Among 14 sheets that contain bromine, a crystal with a band gap of 1.10 eV, within 0.09 eV, was sought. Candidates were calculated one after another with rev-vdW-DF2 in VASP.

For each candidate, the mean nearest-neighbour distance from earlier calculations is collected in the table below.

| candidate | form | mean nearest-neighbour distance (Å) |
|---|---|---|
| AuBr | 3 layers | 2.502 |
| FeNi2Br6 | 2 layers | 2.545 |
| VFeBr6 | single layer | 2.514 |
| CrSBr | 2 layers | 2.422 |
| Bi2BrClO2 | 2 layers | 2.599 |
| CoNiBr4 | single layer | 2.536 |
| SbBrO | single layer | 2.553 |
| InBr | 2 layers | 3.026 |
| CoSBr | 2 layers | 2.287 |
| CdNi2Br6 | single layer | 2.567 |
| NiSnBr6 | 2 layers | 2.555 |
| Ge2BrN | 2 layers | 2.177 |
| Cd3Br4Cl2 | 2 layers | 2.724 |
| Ag2IBr | turned 180°, I over Br | 2.785 |

The choice was guided by earlier results for sheets that contain bromine, in which a larger mean nearest-neighbour distance mostly went with a larger band gap.

Starting with FeNi2Br6, the band gap was found to be 0.00 eV.

As the result lay below the target, Ag2IBr was taken next for its larger mean nearest-neighbour distance of 2.785 Å, and it gave 1.12 eV.

This crystal met the target within the tolerance, which concluded the search after two runs.